The shear modulus of crystals that contain molybdenum and the search for a match

There are 15 crystals that contain molybdenum to choose from. We want one with a shear modulus of 68.3 GPa, give or take 6.0 GPa. Each candidate is calculated in turn with PET-OMAD-S in UPET 0.3.1.

Earlier calculations give the formation energy of each candidate. The table lists them.

| candidate | structure | formation energy (eV/atom) |
|---|---|---|
| TiMo3N4 | C2/m | -0.91 |
| NbWMoSi6 | Fmm2 | -0.53 |
| Nb3MoSi8 | P2/m | -0.56 |
| NbMo3N4 | C2/m | -0.77 |
| WMoGe2 | P2_1 | -0.09 |
| AgMo | P4/nmm | 0.39 |
| W2MoSn6 | C222 | 0.31 |
| GaMoSi | P3_212 | -0.39 |
| MoSi2 | I4/mmm | -0.60 |
| VMo2B6 | R-3m | -0.48 |
| IrRuMo2Si8 | Cmmm | -0.30 |
| Ti2Ru3MoSi3 | Amm2 | -0.72 |
| Ti3MoN2 | Imm2 | -1.25 |
| AlMoB | Cmcm | -0.48 |
| TaW2Mo | P4/mmm | -0.06 |

The choice follows a trend seen in earlier results for crystals that contain molybdenum. In these crystals, the shear modulus mostly falls as the formation energy rises. A higher formation energy usually means a lower shear modulus.

The first candidate is VMo2B6. Its shear modulus comes out at 187.0 GPa. To bring the value down, we need a higher formation energy. AgMo has 0.39 eV/atom and gives 47.2 GPa. Draw a straight line through the last two points. It reaches the target at a formation energy of roughly 0.26 eV/atom. W2MoSn6, at 0.31 eV/atom, is the closest match left. It gives 68.7 GPa. That is close enough to 68.3 GPa. The search among the crystals ends here.